Which of 11 crystals that contain sulfur has a formation energy of -1.46 eV/atom, within 0.06 eV/atom? We calculate the formation energy for one candidate at a time, with RPA@r2SCAN in VASP 6.6.1. The structures used here come from an earlier relaxation with HSE06, a different method.

Here are the candidates with their known mean atomic mass:

| candidate | structure | mean atomic mass (u) |
|---|---|---|
| MgS | rock salt | 28.2 |
| HgPbS2 | P-4m2 | 118.0 |
| ScAgS2 | P3m1 | 54.2 |
| AlCuS2 | R-3m | 38.7 |
| MgZnS2 | P3m1 | 38.5 |
| InAgSeS | R3m | 83.4 |
| MgCdS2 | P3m1 | 50.2 |
| MgS | NiAs type | 28.2 |
| AgAsSeS | R3m | 73.5 |
| AlCdPS | R3m | 50.6 |
| MgHgS2 | P3m1 | 72.3 |

Earlier results show a rule for crystals that contain sulfur: if the mean atomic mass is higher, the formation energy is mostly higher too. The choice follows this rule. Candidate one is AlCdPS, and its formation energy is -0.84 eV/atom. To come down, we choose MgS (rock salt), whose mean atomic mass is lower, at 28.2 u. Its result is -1.83 eV/atom. Draw a straight line through the last two results: it reaches the target at a mean atomic mass of about 36.6 u. Among those left, MgZnS2 with 38.5 u is nearest. Its result is -1.42 eV/atom. That matches -1.46 eV/atom closely enough, and we have found our crystal.